The question is at which biaxial strain in the (001) plane the density of MgZn2Te3 (Imm2) reaches 4.81 g/cm³, within 0.01 g/cm³. Calculations with r2SCAN in VASP are used to answer it. The accessible settings are limited to 0, +1, +2 and +3 %, and the answer is therefore confined to these values.

The first run, at +1 %, gave 4.88 g/cm³. Since the value so far is too high and stretching a crystal usually lowers its density, the search continued with +2 %. This run gave 4.85 g/cm³.

A straight line through the last two runs reaches the target at about +3.3 %. The nearest available setting, +3 %, gave 4.81 g/cm³. The target is thus met within the tolerance, and the search concludes.